We have 10 crystals that contain carbon. We want one with a density of states near the Fermi level of 0.41 states/eV per atom, give or take 0.01 states/eV per atom. Each candidate is calculated in turn with r2SCAN in VASP 6.6.1. Structure relaxation was done separately, with r2SCAN+rVV10.

Each candidate's mean atomic mass is known in advance, as follows:

| candidate | structure | mean atomic mass (u) |
|---|---|---|
| Ge5SnC2 | P3m1 | 63.2 |
| GeSnC2 | R3m | 53.8 |
| Si3Ge2PbC2 | P3m1 | 57.6 |
| Ti2Te2C | I4/mmm | 72.6 |
| Si2C3 | R3m | 18.4 |
| GePbC2 | R3m | 76.0 |
| Ti2CS2 | I4/mmm | 34.4 |
| SiGe5C2 | P3m1 | 51.9 |
| Si4GeC3 | R3m | 27.6 |
| Si4Ge2PbC3 | R3m | 50.1 |

Among crystals that contain carbon, a higher mean atomic mass mostly goes with a higher density of states near the Fermi level. Earlier results show this. It guides which candidate to try next.

1. We calculate Si4GeC3 first. Its density of states near the Fermi level is 0.20 states/eV per atom.
2. Below the target, so we move to a higher mean atomic mass. SiGe5C2 (51.9 u) yields 0.26 states/eV per atom.
3. We are below the target. We pick a crystal with a higher mean atomic mass. That is Ge5SnC2, with 63.2 u, and it gives 0.34 states/eV per atom.
4. Drawing a straight line through the last two results gives about 73.1 u for the mean atomic mass. Of those left, Ti2Te2C (72.6 u) is nearest: 0.72 states/eV per atom.

The search ends here without a match. From the results so far and the rule that guided the search, the wanted crystal should have a mean atomic mass between 63.2 u and 72.6 u. None of the untried candidates has a mean atomic mass in that range. The closest result was that of Ge5SnC2, at 0.34 states/eV per atom.